This search looks for the pressure at which the Debye temperature of SiC (wurtzite) comes to 1146.31 K, within 0.50 K. Each run uses PBEsol in Quantum ESPRESSO. Only the values 0, 2, 4 and 6 GPa can be sampled in the calculations.

The first run, at 0 GPa, gives 1139.66 K.

Run one used the outermost setting, and the value came out too low. The remaining settings are all on one side. The search moved to 4 GPa. This run gave 1146.20 K.

This value is close enough to the target. The search is complete after two runs.